The task is to find the strain along [010] under uniaxial stress at which the density of PtRuO4 (Cmmm) reaches 8.891 g/cm³, within 0.004 g/cm³. This is answered by calculations with SevenNet-l3i5 in SevenNet 0.13.0. A run may be performed at each of the settings 0, +0.5, +1 and +1.5 %, but at no other setting.

Starting at +1.5 %, the calculation gives 8.833 g/cm³. It is known that stretching a crystal usually lowers its density. As the value so far is too low, the next setting lies on the side this indicates, and the run at +0.5 % gives 8.890 g/cm³. This is within the tolerance, and the search ends here.